Target: a Poisson's ratio of 0.3283 for ScGaN2 (P3m1), within 0.0007. Setting varied: biaxial strain in the (0001) plane. Method: PBEsol in Quantum ESPRESSO 7.5. For this question, the choice is limited to -2, -1, 0, +1 and +2 %, since those are the only settings at which runs are possible.

At 0 %, the result is 0.3356. Since the value is too high and one run says nothing about direction, we add a run at +2 %, which yields 0.3264. Between 0 % and +2 % the value crosses the target, so we run at +1 % and get 0.3299. Between the neighbouring settings +1 % and +2 % the result passes through the target of 0.3283, but neither setting lands inside the tolerance. The best available is +1 %, giving 0.3299. A straight-line estimate places the crossing near +1.5 %.

All of the runs discussed so far are summarised below, in the order in which they were performed.

```
strain (%),Poisson's ratio
0,0.3356
2,0.3264
1,0.3299
```